Using the unnamed code at the r2SCAN level, we calculate the net spin moment per atom of 13 films with (100) faces one at a time until a value of 1.226 μB, within 0.050 μB, is found. All structures had been optimised with PBE before the present calculations. For each candidate, the density of states near the Fermi level is already available from earlier calculations and is reported below.

<table>
<tr><th>candidate</th><th>crystal structure</th><th>film</th><th>DOS within 0.2 eV of the Fermi level (states/eV per atom)</th></tr>
<tr><td>VW2MoSi8(100)</td><td>–</td><td>9 Å, V at the surface</td><td>0.350</td></tr>
<tr><td>NbMnSi2Ge2(100)</td><td>–</td><td>8 Å, Si at the surface</td><td>0.437</td></tr>
<tr><td>CoPd(100)</td><td>C2/m</td><td>17.4 Å</td><td>0.854</td></tr>
<tr><td>Mn2AlSb(100)</td><td>–</td><td>10 Å, Sb at the surface</td><td>0.601</td></tr>
<tr><td>AlFe6AsN2(100)</td><td>I-42m</td><td>7.8 Å</td><td>0.636</td></tr>
<tr><td>Mn4Al2BiSb(100)</td><td>–</td><td>10 Å, Bi at the surface</td><td>0.620</td></tr>
<tr><td>Co2Cu(100)</td><td>I4/mmm</td><td>6.4 Å</td><td>0.730</td></tr>
<tr><td>Co3PdIr3Si3Ge2(100)</td><td>–</td><td>14 Å, Pd at the surface</td><td>0.338</td></tr>
<tr><td>Ni2PdPt(100)</td><td>–</td><td>9 Å, Pd at the surface</td><td>0.924</td></tr>
<tr><td>Mn2SiGe(100)</td><td>P2_1</td><td>13.8 Å</td><td>0.445</td></tr>
<tr><td>Ni3Pt(100)</td><td>C2/m</td><td>12.7 Å</td><td>0.993</td></tr>
<tr><td>VO2(100)</td><td>P4_2/mnm</td><td>6.9 Å</td><td>0.369</td></tr>
<tr><td>VTeO(100)</td><td>Cmmm</td><td>12.8 Å</td><td>0.514</td></tr>
</table>

The choice of candidates is guided by the observation, from earlier results for films with (100) faces, that a higher density of states near the Fermi level tends to coincide with a larger net spin moment per atom.

We begin with VW2MoSi8(100), for which the net spin moment per atom is 0.187 μB.

With the value too low, a higher density of states near the Fermi level is sought, and CoPd(100) (0.854 states/eV per atom) is selected. It returns 1.179 μB.

Agreement with 1.226 μB is achieved within the tolerance, identifying this crystal as the one sought.